We want the biaxial strain in its plane that brings the ionisation energy of TlBr (single layer) to 5.699 eV. A deviation of up to 0.010 eV is accepted. The runs use PW91, in GPAW 26.7.0. We can only run the calculations at 0, +0.8, +1.6 and +3.2 %.

A first calculation at 0 % gives 5.446 eV. The first setting was the outermost one available. Its value was too low. So the remaining choices all lie on one side. We try +0.8 % next and obtain 5.515 eV. Fit a straight line to the last two points. It meets the target at about +2.93 %. So the next run is at +3.2 %, the nearest setting, and gives 5.701 eV. That lies within the tolerance. The search is complete after three runs.